For Ba2TiPbO6 (Amm2), we look for the biaxial strain in the (001) plane at which the band gap equals 1.01 eV to within 0.02 eV. Each run uses LAK in VASP. Before these calculations, all structures were relaxed with a different method, r2SCAN. The setting can take the values -0.75, 0, +0.75 and +1.5 %, and runs at intermediate settings are not possible.

At +1.5 %, the first result is 0.76 eV. Run one was made at the edge of the available settings. Its value was too low, which leaves settings on one side only. Setting +0.75 % comes next and gives 0.89 eV.

The straight line through the last two results meets the target at roughly +0.06 %. Running at the nearest setting, 0 %, gives 1.02 eV. This is within the tolerance, so the search stops here.